Picking one of the crystals that contain aluminium by its shear modulus

The task is to find a crystal with a shear modulus of 27 GPa among 13 crystals that contain aluminium. A result within 2 GPa counts. We run r2SCAN in the unnamed plane-wave code, one candidate at a time.

Earlier calculations give the mean nearest-neighbour distance of each candidate. They are listed below.

\begin{tabular}{lrr}
\hline
candidate & structure & mean nearest-neighbour distance (Å) \\
\hline
Al4NiPt2Ru & Pmmm & 2.561 \\
AlGa3Sb4 & P-4m2 & 2.659 \\
Al2GaAs2P & P3m1 & 2.413 \\
Al3GaO6 & R3 & 1.867 \\
AlCu2 & I4/mmm & 2.521 \\
AlGaInP3 & Imm2 & 2.404 \\
AlGaBSb3 & Imm2 & 2.506 \\
Al3As2P & I-4m2 & 2.421 \\
InAlSb2 & I-42d & 2.716 \\
AlAs & rock salt & 2.629 \\
Al5GaAs6 & P31m & 2.455 \\
AlInCu2O4 & P-3m1 & 1.897 \\
Ta3Al2W3 & R32 & 2.606 \\
\hline
\end{tabular}

Among crystals that contain aluminium, a larger mean nearest-neighbour distance mostly goes with a lower shear modulus. This guides our choice.

We begin with Al4NiPt2Ru. Its calculated shear modulus is 71 GPa.

Too high, so the next pick has a larger mean nearest-neighbour distance. That is InAlSb2, at 2.716 Å, and it comes out at 27 GPa.

We have found the crystal we were looking for. The search is over.